Searching crystals that contain bismuth for a target effective electron mass

Which of 9 crystals that contain bismuth has an effective electron mass of 0.445 mₑ, within 0.030 mₑ? The effective electron mass is calculated with r2SCAN+rVV10 in VASP for one candidate at a time. The crystal structures had been relaxed beforehand with PBE. The table below lists the band gap of each candidate, taken from calculations made earlier.

| candidate | structure | band gap (eV) |
|---|---|---|
| Cs2K2Ag2BiSb | Pm | 1.21 |
| TaPb2BiO6 | Amm2 | 1.99 |
| NaAgBi2P4Se12 | P1 | 1.98 |
| LaScBi2O6 | R3 | 3.34 |
| LuAl2BiO6 | P4/mmm | 3.23 |
| Cs3KAg2BiSb | Pm | 1.18 |
| Ba2TaBiO6 | C2/m | 2.83 |
| KSn2BiO6 | Pmm2 | 1.60 |
| ScPb2BiO6 | Fm-3m | 2.25 |

Since earlier results for crystals that contain bismuth mostly pair a larger band gap with a larger effective electron mass, the candidates are chosen accordingly.

The calculation for the first candidate, Ba2TaBiO6, yields 0.492 mₑ. This is too high, so a crystal with a smaller band gap comes next: ScPb2BiO6, with a band gap of 2.25 eV. It gives 0.455 mₑ. The value matches 0.445 mₑ within the tolerance, so this is the crystal sought.